Phonon-limited hole mobility at 300 K normal to the strained plane of ZnSe (zinc blende) versus biaxial strain in the (001) plane: search for a target value

The phonon-limited hole mobility at 300 K normal to the strained plane of ZnSe (zinc blende) should reach 92 cm²/(V s), within 3 cm²/(V s). The biaxial strain in the (001) plane needed for this is found by PBEsol calculations in Quantum ESPRESSO. Mobilities combine HSE06 bands (VASP) with GGA electron–phonon couplings (Quantum ESPRESSO). Calculations are available only at 0, +0.75, +1.5 and +2.25 %.

At 0 %, the first run yields 77 cm²/(V s). With the value of the first run too low at the extreme setting, the search can proceed in one direction only. It continues with +1.5 %, giving 120 cm²/(V s). A straight line through the two latest results meets the target near +0.52 %, so +0.75 % is run next. It gives 92 cm²/(V s). The result is within tolerance, which ends the search after three runs.

All runs so far, in chronological order:

| strain (%) | phonon-limited hole mobility at 300 K normal to the strained plane (cm²/(V s)) |
|---|---|
| 0 | 77 |
| 1.5 | 120 |
| 0.75 | 92 |